**Looking through crystals that contain aluminium for a given band gap**

This entry searches 15 crystals that contain aluminium for one with a band gap of 0.935 eV, allowing 0.100 eV. I calculate candidates in turn with PBE, using the unnamed plane-wave code.

The following table shows the formation energy of the candidates, as obtained in earlier calculations.

| candidate | structure | formation energy (eV/atom) |
|---|---|---|
| Al2GaSb2As | Imm2 | -0.2342 |
| AlGa2InO6 | R3 | -1.9926 |
| GdAl7Au3 | R-3c | -0.5325 |
| Al3As2P | I-4m2 | -0.5320 |
| Al2Ga2CoAu | R-3m | -0.3054 |
| AlCuSiSe4 | I-4 | -0.5365 |
| YAlGa2N4 | Pm | -0.8099 |
| Al2BiAs | P3m1 | -0.1336 |
| AlCuAg | I4mm | -0.1051 |
| Al3B3SbN5 | Amm2 | -0.2621 |
| NbAlPb2O6 | Amm2 | -2.0951 |
| Al4SbAs2P | R3m | -0.4031 |
| La2ScAlO6 | P4/mmm | -3.2769 |
| Al4SbAs2P | Cm | -0.4094 |
| Al2Ga3InN6 | Cm | -0.6163 |

Among crystals that contain aluminium, the formation energy and the band gap have mostly moved in opposite directions in earlier results: where the formation energy is higher, the band gap is usually smaller. The search uses this as a guide.

1. Starting with AlCuAg, the band gap is 0.000 eV.
2. The result is below the target. I turn to a crystal with a lower formation energy, YAlGa2N4 (-0.8099 eV/atom), which gives 1.642 eV.
3. The last two results, on a straight line, call for a formation energy near -0.5064 eV/atom. Al3As2P comes closest with -0.5320 eV/atom and gives 1.498 eV.
4. That is too high, so the next candidate should have a higher formation energy: Al2BiAs, with -0.1336 eV/atom. It gives 0.000 eV.
5. A linear estimate from the last two results gives a formation energy of about -0.3823 eV/atom. The closest remaining candidate is Al4SbAs2P (R3m) (-0.4031 eV/atom). Its result is 0.552 eV.
6. The value falls short, so I move to Al4SbAs2P (Cm), where the formation energy is lower (-0.4094 eV/atom). It gives 0.963 eV.

This is the crystal that was looked for, so the search ends here.